# Screening films that contain silicon for a chosen ionisation energy

In this example we search 9 films that contain silicon for an ionisation energy of 6.81 eV, allowing 0.10 eV, and we calculate the ionisation energy of one candidate at a time with PBEsol+D3(BJ) in GPAW. Before these calculations were made, the crystal structures had been relaxed with a different method, PBE. Before starting, we list the band gap of each candidate, which is known from earlier calculations.

| candidate | crystal structure | film | band gap (eV) |
|---|---|---|---|
| SiPbC2(11-20) | R3m | 6.8 Å | 0.188 |
| SiS2(110) | I-42d | 10.0 Å | 2.419 |
| MgSiO3(001) | C2/c | 7.4 Å | 2.522 |
| SiC(10-10) | P6_3mc | 5.4 Å, H-capped | 3.153 |
| ZnSiN2(11-20) | R3m | 7.6 Å | 1.189 |
| Si2SO3(100) | – | 8 Å, S at the surface | 0.587 |
| SiGeO4(100) | Cmmm | 6.1 Å | 2.942 |
| SnSiO4(010) | Cmmm | 6.5 Å | 1.529 |
| SiO2(0001) | P3_221 | 7.4 Å | 3.528 |

Earlier results for films that contain silicon show that those with a larger band gap mostly have a higher ionisation energy, and this guides our choice among the candidates.

For the first candidate, SiPbC2(11-20), the ionisation energy comes to 3.91 eV. As the last result is too low, we pick SiS2(110), whose band gap of 2.419 eV is larger, and find 6.75 eV. Since this is within the tolerance of the target, this crystal is the one we were looking for.